At which thickness of a film with (10-10) faces does the minimum direct gap of MgSe (wurtzite) come to 2.721 eV? The answer is found by calculations with PBEsol in GPAW. A deviation of up to 0.030 eV is accepted. Only the settings 3.7, 7.3, 11 and 14.6 Å are available for runs.

At 3.7 Å, the first run gives 3.159 eV. An extreme setting was used first. Its result is too high. This leaves the settings on one side only. The workflow selects 7.3 Å from them and obtains 2.732 eV. The result is close enough to the target. The search finishes after two runs.